**Finding the biaxial strain in the (11-20) plane that gives CaIn2 (P6_3/mmc) a chosen mean nearest-neighbour distance**

We ask at which biaxial strain in the (11-20) plane the mean nearest-neighbour distance of CaIn2 (P6_3/mmc) reaches 3.042 Å, within 0.001 Å, and answer with r2SCAN calculations in VASP. Runs are available at 0, +1.5, +3 and +4.5 % and at no other setting, so the answer must be one of these.

Our first setting is 0 %. It gives 3.035 Å. The value so far is too low. Since stretching a crystal usually moves its atoms apart, we move to +1.5 %, which gives 3.042 Å. The result matches 3.042 Å within the tolerance, which ends the search.